### Locating a crystal with a chosen maximum atomic spin moment among crystals that contain nickel

We look for a crystal among 11 crystals that contain nickel whose maximum atomic spin moment is 3.449 μB, to within 0.100 μB. Each candidate is calculated separately with PW91, using FLEUR MaX-R8.1. Structural relaxation was done beforehand, with PBE. Earlier calculations already give the density of states near the Fermi level for every candidate. These values are collected in the following table.

| candidate | structure | DOS within 0.2 eV of the Fermi level (states/eV per atom) |
|---|---|---|
| MnInNi2 | Heusler | 0.7 |
| Fe3Co2Ni | P4/mmm | 1.1 |
| FeNi2Rh | P3m1 | 1.5 |
| FeNiPdPt | Pmmm | 0.9 |
| FeCoNiPd | Pmmm | 0.7 |
| Fe3Ni2 | Immm | 0.9 |
| Ni4Pt | R-3m | 1.6 |
| FeNi3 | Cu3Au type | 0.8 |
| MnFeNi2 | P4/mmm | 0.8 |
| InNi3 | Cu3Au type | 1.1 |
| FeNi2Pt | P3m1 | 1.2 |

The choice is guided by earlier results for crystals that contain nickel. In those, crystals with a higher density of states near the Fermi level mostly show a smaller maximum atomic spin moment. Run 1: Ni4Pt, which gives 0.737 μB. Since we are below the target, we move to a lower density of states near the Fermi level. FeNi3, at 0.8 states/eV per atom, gives 2.914 μB. The value falls short of the target. A candidate with a lower density of states near the Fermi level is MnInNi2 (0.7 states/eV per atom), and its result is 3.495 μB. Hence this crystal is the one we set out to find, and the search ends.